Finding the biaxial strain in the (001) plane at which Ta2NbVS8 (Pmmm) attains a chosen maximum atomic spin moment

This section concerns the biaxial strain in the (001) plane needed for the maximum atomic spin moment of Ta2NbVS8 (Pmmm) to reach 1.04 μB, within a tolerance of 0.03 μB. I ran RPBE calculations in SIESTA 5.4.2 at successive settings. Before these calculations, I had relaxed all structures with PBEsol. Calculations can be carried out only at the following settings: -3, -2, -1 and 0 %.

The first run, at -1 %, gave 1.25 μB. With the result above the target and no direction yet known, I tried -3 % next, which gave 0.90 μB. A linear estimate from the last two runs places the target near -2.2 %. I therefore ran at -2 %, the closest setting available, and obtained 1.06 μB. The result agrees with the target within the tolerance, and the search was complete after three runs.